A mean nearest-neighbour distance of 1.962 Å, within 0.003 Å, was sought for TiO2 (P4_2/mnm) by varying the biaxial strain in the (110) plane. All runs were performed with PET-MAD-S 1.6 in UPET. Results can be obtained at -3, -1.5, 0, +1.5 and +3 %, and at no other settings.

Initially, a value of 1.947 Å was obtained at 0 %. The result up to this point was too low. This, together with the fact that stretching a crystal usually moves its atoms apart, led to +3 % being calculated next, and 1.977 Å was obtained. A linear estimate from the last two runs places the target near +1.5 %. The run was made at +1.5 %, the closest setting available, and gave 1.963 Å. This result is within the tolerance, so the search was concluded.